Screening crystals of two elements for a target minimum direct gap

In this example we search 13 crystals of two elements for one with a minimum direct gap of 2.621 eV, within 0.200 eV. Each candidate's minimum direct gap is calculated in turn with HSEsol in the unnamed plane-wave code. Before these calculations, the crystal structures were relaxed with a different method, PBEsol.

For every candidate we already know the mean atomic mass, as shown in the following table.

```
candidate  structure  mean atomic mass (u)
Cu2O           Pn-3m                    48
Si3N4         P6_3/m                    20
SiC         wurtzite                    20
SnO2          rutile                    50
MgO        rock salt                    20
SiO2          rutile                    20
Si3N4          I-43d                    20
TiO2        fluorite                    27
In2O3           Ia-3                    56
Ga2O3            R-3                    37
GeO2          rutile                    35
TiO2            Pbcn                    27
CaF2          Pmc2_1                    26
```

In earlier results for crystals of two elements, the mean atomic mass and the minimum direct gap mostly move in opposite directions, with a higher mean atomic mass going with a smaller minimum direct gap. This tells us which candidate to pick. We begin with SiO2, which gives a minimum direct gap of 7.455 eV. Since the value is too high, we look for a higher mean atomic mass. SnO2 has 50 u, and its result is 2.643 eV. This lies within the tolerance, so we have found our crystal after two runs.